# Screening crystals that contain magnesium by effective electron mass

The task is to identify which of 12 crystals that contain magnesium has an effective electron mass within 0.01 mₑ of 0.39 mₑ, calculating the effective electron mass with r2SCAN in VASP 6.6.1 for one candidate at a time. Earlier calculations already provide the band gap for each candidate. These values are:

```
candidate,structure,band gap (eV)
MgAg2SnS4,Ama2,0.768
MgSc4ZnSe8,F-43m,0.963
MgCdO2,Pmmn,1.650
MgZn2CdSi2O8,C2,3.186
Mg4As2S,P-6m2,1.074
MgSiGeSnN4,Pm,1.266
Mg5ZnO6,Cmmm,3.582
MgZrO3,P4mm,2.849
MgCo3O4,Amm2,0.787
CaMg2As2,P-3m1,1.668
CaMgPb2P4,P222_1,0.807
MgSiO3,Imm2,5.541
```

The search draws on a trend seen earlier for crystals that contain magnesium: a larger band gap mostly comes with a larger effective electron mass.

The first candidate is Mg5ZnO6, with an effective electron mass of 0.35 mₑ. Below target, so the search moves to MgSiO3, with a larger band gap (5.541 eV), and obtains 0.39 mₑ. This value matches the target of 0.39 mₑ within the tolerance, so the search ends with this crystal.